Calculations with mBJ in VASP 6.6.1 are used to identify which of 11 crystals that contain cadmium reaches a minimum direct gap of 0.75 eV, within 0.10 eV. The candidates are treated one at a time. The geometries were not optimised in these calculations but taken from an earlier relaxation with LDA.

Each candidate's mean atomic mass is known from the outset and appears in the table below.

| candidate | structure | mean atomic mass (u) |
|---|---|---|
| Mg4ZnCdO6 | P2/m | 30.9 |
| ZnCd3S4 | P3m1 | 66.4 |
| CdHg2Se3 | C222 | 125.1 |
| ZnCdSeS | R3m | 72.2 |
| Cd4Se3S | Cm | 89.8 |
| Cd3Te2Se | P3m1 | 111.9 |
| CdHg2Te3 | C222 | 149.4 |
| CdZnS2 | P-4m2 | 60.5 |
| Cd8Se3S5 | Pm | 81.0 |
| ZnCdSe2 | P-4m2 | 83.9 |
| Cs2Cd3SN2 | P6/mmm | 82.9 |

Earlier results for crystals that contain cadmium show that those with a higher mean atomic mass mostly have a smaller minimum direct gap, and this guides the choice among the candidates.

The first candidate is Cd8Se3S5, whose minimum direct gap comes out as 2.34 eV. Too high, then. Moving to a higher mean atomic mass leads to CdHg2Se3 (125.1 u), for which the calculation returns 0.69 eV. This crystal is therefore the one sought, and the search ends here.